Finding the biaxial strain in the (001) plane that gives NiGe (Pnma) a target mean nearest-neighbour distance

The question here is at which biaxial strain in the (001) plane the mean nearest-neighbour distance of NiGe (Pnma) reaches 2.336 Å, within 0.001 Å. We answer it with PET-OMAD-S calculations in UPET. The set of settings that can be run is fixed to -0.75, 0, +0.75 and +1.5 %.

The first run, at 0 %, gives 2.327 Å.

The current result is too low. It is known that stretching a crystal usually moves its atoms apart, so the search continues with +1.5 %. This gives 2.336 Å.

This is within the tolerance of the target, so the search stops here.